Here the target is a mean nearest-neighbour distance of 2.721 Å for Ir (fcc), within 0.002 Å, and the quantity we vary is the biaxial strain in the (001) plane. Calculations are done with PBEsol in VASP. Keep in mind that calculations are available only at -3, -1.5, 0, +1.5 and +3 %, so the answer has to be one of these settings.

Starting at +1.5 %, we find 2.715 Å. So far the result is too low. Recall that stretching a crystal usually moves its atoms apart. Following that, we try +3 % next and obtain 2.721 Å. The result lies within the tolerance, and we are done.